**Looking among crystals of space group P6_3mc for a given maximum zone-centre phonon frequency without LO shift**

The target is a maximum zone-centre phonon frequency without LO shift of 248.41 cm⁻¹, within 5.00 cm⁻¹, and the candidates are 10 crystals of space group P6_3mc. Calculations with rVV10 in the unnamed plane-wave code are run for one of them at a time.

From earlier calculations we already know the volume per atom of every candidate. They are collected here.

```
candidate  volume per atom (Å³)
MoTeSe                     23.8
GaInS2                     24.8
WSe2                       21.5
ZnPbSe2                    28.3
ZnPbS2                     24.8
GaInSe2                    28.2
ZnPbTe2                    34.3
MoTe2                      26.8
BiTeF                      27.8
BiTeBr                     35.8
```

We are guided by earlier results for crystals of space group P6_3mc, in which those with a larger volume per atom mostly show a lower maximum zone-centre phonon frequency without LO shift.

We start with ZnPbTe2, which gives 176.88 cm⁻¹.

We are below the target, so we move to a smaller volume per atom and take ZnPbSe2 (28.3 Å³). The result is 218.36 cm⁻¹.

A straight line through the last two results puts the target at a volume per atom of about 24.0 Å³. Of the remaining candidates, MoTeSe comes nearest (23.8 Å³), and it gives 302.15 cm⁻¹.

From a linear estimate based on the last two results, the target lies at a volume per atom of about 26.7 Å³. The nearest remaining candidate, MoTe2 with 26.8 Å³, gives 273.36 cm⁻¹.

If we draw a straight line through the last two results, the target falls at a volume per atom of roughly 29.4 Å³. The closest candidate left is GaInSe2, at 28.2 Å³, which yields 249.74 cm⁻¹.

The search is complete after five runs, since this crystal meets the requirement.